We run UPET with PET-OMat-S at several values of the biaxial strain in the (100) plane until the mean nearest-neighbour distance of SrHfAl2O6 (Imm2) lies within 0.0008 Å of 1.9845 Å. The setup permits runs at 0, +1, +2 and +3 %. No intermediate or further settings enter the calculation.

At 0 %, the first calculation yields 1.9688 Å. The current value is too low. Since stretching a crystal usually moves its atoms apart, the search moves to +2 %, which gives 1.9801 Å. A linear estimate from the last two runs places the target near +2.8 %. We run at +3 %, the closest setting available, and obtain 1.9846 Å. This lies within the tolerance, and the search ends after three runs.